Among 12 crystals of three elements I want to find one with a mean nearest-neighbour distance of 1.435 Å, within 0.050 Å. The mean nearest-neighbour distance is computed with CHGNet 0.3.0 in the chgnet package for one candidate after another. What I have to start with is the mean atomic mass of each candidate, listed below.

| candidate | mean atomic mass (u) |
|---|---|
| Nb2AsP (Imm2) | 73 |
| HfVSe4 (P4/mmm) | 91 |
| VBO3 (R-3c) | 22 |
| ZnCO3 (R-3c) | 25 |
| Ca3PbO (Pm-3m) | 69 |
| V2CdO6 (C2/m) | 34 |
| PbTiO3 (Amm2) | 61 |
| Ga4BiAs3 (Pmm2) | 89 |
| Ga4SbAs3 (Pmm2) | 78 |
| Ti5CN4 (I4/m) | 31 |
| Ga3AlN4 (P-43m) | 37 |
| MnFe2Si (R-3m) | 49 |

For crystals of three elements, I know from earlier results that the mean nearest-neighbour distance mostly rises with the mean atomic mass. Where I need a larger mean nearest-neighbour distance, I pick a candidate whose mean atomic mass is higher.

For Ga4BiAs3, the first candidate, I find 2.530 Å. That is too high, so I turn to a crystal with a lower mean atomic mass: ZnCO3, at 25 u. It gives 1.467 Å. This is near enough to 1.435 Å, and I take this crystal as the one sought.